Calculations with r2SCAN+rVV10 in VASP are used to find the pressure at which the mean nearest-neighbour distance of TiIr (CsCl type) equals 2.6577 Å within 0.0020 Å. The choice is limited to 0, 4, 8 and 12 GPa, since calculations are possible at these settings and at no others.

The first run, at 0 GPa, gives 2.6841 Å. It is known that pressure usually brings the atoms closer together. Because the current value is too high, the next run used 8 GPa and obtained 2.6567 Å. That result is within the tolerance, and the search stops after two runs.